Among 9 crystals with the zinc-blende structure, we seek one with a transverse speed of sound of 2.821 km/s to within 0.100 km/s, calculating the transverse speed of sound with PET-OMat-S in UPET for one candidate at a time.

The candidates and their known values of the mean atomic mass are given in the following table.

```
candidate  mean atomic mass (u)
BAs                        42.9
InBi                      161.9
HgTe                      164.1
InSb                      118.3
BeSe                       44.0
MgO                        20.2
BeTe                       68.3
GaAs                       72.3
BeS                        20.5
```

In the case of crystals with the zinc-blende structure, earlier work shows that a higher mean atomic mass is largely associated with a lower transverse speed of sound, and the search is steered accordingly.

The search starts with MgO, yielding 4.400 km/s. As this exceeds the target, a crystal with a higher mean atomic mass is chosen next: GaAs, with 72.3 u, which gives 2.758 km/s. This crystal therefore meets the criterion of 2.821 km/s, and the search concludes after two runs.